Adjusting strain along [111] under uniaxial stress to reach a specified volume per atom in BP (zinc blende)

The aim is to find the strain along [111] under uniaxial stress at which BP (zinc blende) has a volume per atom of 11.294 Å³, within 0.010 Å³. Each run is an LDA calculation in VASP 6.6.1. The choice of setting is restricted to -1, 0, +1 and +2 %.

At +1 %, the result is 11.472 Å³. The result so far is too high, and stretching a crystal usually gives it more volume. This points to -1 %. Result: 11.288 Å³.

This is within the tolerance, and the search ends after two runs. An interpolation between the runs gives about -0.93 % for exactly 11.294 Å³.